This study seeks the biaxial strain in the (100) plane that brings the volume per atom of GeF2 (P2_12_12_1) to 15.678 Å³, within 0.008 Å³, by means of rev-vdW-DF2 calculations with VASP 6.6.1. The available runs are restricted to settings of -1, -0.5, 0, +0.5 and +1 %.

We begin at 0 %, which gives 15.718 Å³. The current value is too high. As stretching a crystal usually gives it more volume, the appropriate next setting is −1 %, for which the calculation returned 15.662 Å³.

A linear estimate based on the last two runs places the target near −0.71 %. The closest available setting is −0.5 %, which yields 15.681 Å³. This value lies within the tolerance, and the search therefore ends after three runs.